The task is to find the pressure that gives AlAs (zinc blende) a volume per atom of 22.44 Å³. The result may differ from the target by 0.03 Å³. Each run uses PBEsol in Quantum ESPRESSO 7.5. We can run calculations at the following settings only: 0, 0.5, 1, 1.5 and 2 GPa.

At 0 GPa, the first run gives 22.90 Å³. The last value was too high. It is known that pressure lowers the volume per atom. We therefore try 1 GPa. With this setting the result is 22.59 Å³. A straight line through the last two runs reaches the target at about 1.48 GPa. The nearest available setting is 1.5 GPa. It gives 22.45 Å³. This value is close enough to 22.44 Å³. The search ends after three runs.